The aim is to find the pressure at which BaO (rock salt) has a density of 5.85 g/cm³, to within 0.10 g/cm³. Calculations use PBE in the unnamed code. We can run the calculation at 0, 3, 15, 30, 75 and 100 GPa, but not at any other setting.

At 30 GPa, the first result is 7.53 g/cm³. The current result is too high, and pressure raises the density. The search accordingly continues with 15 GPa and obtains 6.85 g/cm³. From the last two runs, a linear estimate gives −7.1 GPa. At 0 GPa, the closest available setting, the result is 5.88 g/cm³. With this, the target is met and the search is complete.